We look for the strain along [0001] under uniaxial stress that brings the volume per atom of Ti2GeC (P6_3/mmc) to 13.393 Å³ within 0.010 Å³, using r2SCAN in the unnamed plane-wave code. The set of possible settings consists of -1.5, -0.75, 0, +0.75 and +1.5 % and nothing in between.

The first run, at −0.75 %, gives 13.247 Å³. The current result is too low. We use the fact that stretching a crystal usually gives it more volume and choose 0 % as the next setting. This run gives 13.295 Å³.

The linear estimate from the last two runs points to about +1.53 %. We run at +1.5 %, the closest available setting, and obtain 13.393 Å³. This matches the target 13.393 Å³ within the tolerance, so no further run is needed. The search uses three runs.